Which of 10 crystals of space group I-4m2 that contain phosphorus has an elastic constant C13 of 45.08 GPa, within a tolerance of 0.90 GPa? To answer this, the elastic constant C13 of individual candidates is calculated in turn with r2SCAN in the unnamed plane-wave code. The mean nearest-neighbour distance of each candidate is known from earlier calculations and is listed in the following table.

```
candidate  mean nearest-neighbour distance (Å)
Al3As2P                                 2.4207
Ga2CuPS2                                2.3108
Ga2CuPSe2                               2.3793
Ga3As2P                                 2.4131
In5Sb2P3                                2.6355
In3SbP2                                 2.6227
AlGa2P3                                 2.3642
In5As2P3                                2.5814
In5Bi2P3                                2.6583
In3Sb2P                                 2.7193
```

Among crystals of space group I-4m2 that contain phosphorus, a larger mean nearest-neighbour distance has generally been found to accompany a lower elastic constant C13 in earlier results. The selection of candidates is guided accordingly.

The first candidate is Ga3As2P, with an elastic constant C13 of 53.33 GPa. The result is above the target, which points to a crystal with a larger mean nearest-neighbour distance. For In5As2P3, with a mean nearest-neighbour distance of 2.5814 Å, the value obtained is 49.91 GPa. To lower the result, a candidate with a larger mean nearest-neighbour distance is selected, namely In5Bi2P3 (2.6583 Å). It yields 40.45 GPa. A straight line through the last two results places the target at a mean nearest-neighbour distance of about 2.6207 Å. Of the remaining candidates, In3SbP2 comes nearest, with 2.6227 Å, and it gives 45.46 GPa. As this value is within the tolerance of the target, the search is concluded, and this crystal is the one sought.